**A target band gap among crystals of space group R-3m that contain selenium**

Which of 13 crystals of space group R-3m that contain selenium reaches a band gap of 1.01 eV, within 0.04 eV? We answer this with PBEsol in GPAW 26.7.0, calculating one candidate at a time. The table below shows the volume per atom of each candidate, as found in earlier calculations.

```
candidate  volume per atom (Å³)
LuTlSe2                   26.72
NaSbSe2                   25.27
Cd2TeSe                   24.46
CsPt2Se3                  28.04
Cu2PSe                    14.90
In2Ni3Se2                 16.56
SrMgSe2                   24.77
SnPbSe2                   27.22
MgPbSe2                   24.29
MgZnSe2                   19.29
TiSn3Se8                  25.20
Ni2SeS                    13.59
RbInSe2                   28.15
```

The search draws on a trend from earlier results: crystals of space group R-3m that contain selenium with a larger volume per atom mostly have a larger band gap.

TiSn3Se8 comes first and gives a band gap of 0.00 eV. The result falls short of the target. We pick RbInSe2, with a larger volume per atom of 28.15 Å³, and obtain 1.06 eV. A linear estimate from the last two results places the target near a volume per atom of 28.01 Å³. The closest remaining candidate is CsPt2Se3, at 28.04 Å³, which yields 1.00 eV. This is the crystal the search looks for, so the search stops.